### Progress on screening crystals of four elements by effective electron mass

Among 9 crystals of four elements, we are looking for an effective electron mass of 0.28 mₑ, within 0.02 mₑ, calculating one candidate after another with PBEsol in Quantum ESPRESSO. The crystal structures were relaxed beforehand with r2SCAN. Here is the minimum direct gap of every candidate, as found in earlier calculations.

| candidate | structure | minimum direct gap (eV) |
|---|---|---|
| Sr2ZrHfO6 | P2_1/c | 3.9 |
| In2SiGeO7 | Cm | 2.5 |
| MgSiSnO5 | Amm2 | 2.7 |
| KSn2BiO6 | Fm-3m | 1.2 |
| BaTiSO2 | P4/mmm | 0.8 |
| BaSn2PbO6 | P4/mmm | 1.7 |
| ScGaIn2N4 | Cm | 1.5 |
| SrCaC2O6 | Pmc2_1 | 4.8 |
| Zn2CdHgS4 | Cm | 0.7 |

For crystals of four elements, past results suggest that a larger effective electron mass usually comes with a larger minimum direct gap. We pick candidates with that in mind.

1. The search opens with SrCaC2O6. Its effective electron mass is 1.04 mₑ.
2. To bring the value down to the target, we chose a crystal with a smaller minimum direct gap, namely KSn2BiO6 at 1.2 eV. The result is 0.27 mₑ.

This crystal meets the target of 0.28 mₑ, which completes the search.